Search over strain along [001] under uniaxial stress for a target volume per atom of ZrN (rock salt)

We search for the strain along [001] under uniaxial stress that brings the volume per atom of ZrN (rock salt) to 11.94 Å³ ± 0.01 Å³, using PBE in Quantum ESPRESSO 7.5. Calculations are available only at -2.4, -1.6, -0.8 and 0 %.

The first run, at 0 %, gives 12.12 Å³. Because stretching a crystal usually gives it more volume, a value that is too high points to -0.8 % as the next setting. That run gives 12.06 Å³.

A straight line through the two latest results crosses the target at roughly -2.40 %. With -2.4 % as the nearest available setting, the run gives 11.94 Å³. This is within the tolerance, so the search ends after three runs.